Crystals that contain cadmium: looking for a given band gap

Using PW91 in GPAW 26.7.0, we calculate the band gap of candidates from a set of 11 crystals that contain cadmium, one at a time, until one lies within 0.06 eV of 0.92 eV. Before running these calculations, we relaxed all structures with PBEsol. For every candidate, the mean atomic mass is known beforehand and listed here.

| candidate | mean atomic mass (u) |
|---|---|
| Zn2Cd2Se3S (Fmm2) | 78.07 |
| MgCdPt4 (P-6) | 152.84 |
| ZnCd2Te3 (P3m1) | 112.17 |
| Cd2CuO3 (Immm) | 56.06 |
| Ga2CdS4 (I-4) | 54.30 |
| CdHgTeSe (Pmm2) | 129.89 |
| Cd3TeSe2 (P3m1) | 103.80 |
| CdZnS2 (P-4m2) | 60.48 |
| Cd2TeSe (R-3m) | 107.85 |
| Mg4ZnCdAs4 (Pm) | 57.47 |
| Mg2Cd2TeSeS2 (Pm) | 68.02 |

The choice is guided by what earlier results show for crystals that contain cadmium: where the mean atomic mass is higher, the band gap is mostly smaller.

For Cd2TeSe, the first crystal we try, the result is 0.00 eV. To bring the result up, we choose Mg2Cd2TeSeS2, whose mean atomic mass of 68.02 u is lower. Its result is 0.89 eV. This is the one we were looking for, found after two runs.